The question for FePd (CsCl type) is which pressure puts its mean nearest-neighbour distance at 2.599 Å, allowing 0.001 Å either way. We find out with PBEsol calculations in the unnamed plane-wave code. The settings available for the runs were 0, 1.5, 3 and 4.5 GPa, and no others.

The search begins at 4.5 GPa, with a result of 2.578 Å. The value so far is too low. Since pressure usually brings the atoms closer together, the next setting should lie on the side that corrects this, so we try 3 GPa, which gives 2.585 Å. Going by a straight line through the last two runs, the target lies at about 0.0 GPa. So the next run is at 0 GPa, the nearest possible setting, which gives 2.598 Å. Since the result now agrees with the target within the tolerance, no further runs are needed.